Our aim is to tune the biaxial strain in the (111) plane until the minimum direct gap of Si (diamond) equals 2.42 eV within 0.01 eV, with every step computed using RPBE in SIESTA. The settings available for the runs are limited to 0, +0.5, +1 and +1.5 %.

We begin at 0 %, where the calculation yields 2.55 eV. An extreme setting was used for the first run, and the value it produced is too high. This leaves settings on one side only, and the natural next step is +1 %. That run gives 2.42 eV. That is within the tolerance around the target of 2.42 eV, which brings the search to an end.